**Effect of share of Ge replaced by Sn on the lattice parameter a of SiGe3O8 (P2/m)**

At what share of Ge replaced by Sn does the lattice parameter a of SiGe3O8 (P2/m) come to 4.4944 Å, within 0.0100 Å? Calculations with PBE in VASP answer this. The computed data cover only the settings 0, 33.3, 66.7 and 100 %.

Initially, at 66.7 %, the value is 4.5932 Å. The value is too high, and one run does not show which way to go, so 0 % is tried next: 4.4174 Å. A straight line through the last two runs reaches the target at about 29 %, and the nearest available setting, 33.3 %, gives 4.4919 Å. The result matches the target of 4.4944 Å within the tolerance, so the search ends after three runs.